This page tracks a search: what biaxial strain in the (0001) plane brings the band gap of Al2O3 (R-3c) to 7.9 eV, to within 0.1 eV? The calculations use PBE0@PBE in GPAW 26.7.0. All structures come from a prior relaxation with PBE. The workflow accepts only -1.6, -0.8, 0, +0.8 and +1.6 % as settings, so the answer has to come from this list.

Starting at 0 %, we obtain 8.4 eV.

The value is too high. With only one run we cannot tell the direction, so a second run at -1.6 % follows and gives 8.7 eV.

That step takes us away from the target, so we go the other way, to +0.8 %, and obtain 8.2 eV.

A straight line through the last two runs reaches the target at about +2.24 %. The nearest available setting is +1.6 %, which gives 7.9 eV.

That is close enough to the target of 7.9 eV, and the search ends.